**ScAl2GaN4 (P-42m): finding the biaxial strain in the (001) plane that gives the wanted band gap**

Aim: find the biaxial strain in the (001) plane at which ScAl2GaN4 (P-42m) has a band gap of 2.93 eV, within 0.01 eV. The runs use LDA in CP2K 2026.2. The geometries used here come from an earlier relaxation with PBEsol. For reference, the available settings are -1.6, -0.8, 0, +0.8 and +1.6 %, and no others.

Starting at 0 %, the result is 3.02 eV. As the value is too high and a single run gives no direction, the next run is at -1.6 %. It comes out at 3.08 eV. The last two runs, joined by a straight line, point to roughly +2.40 %. Running at +1.6 %, the nearest available, gives 2.93 eV. That is near enough to 2.93 eV. Search finished after three runs.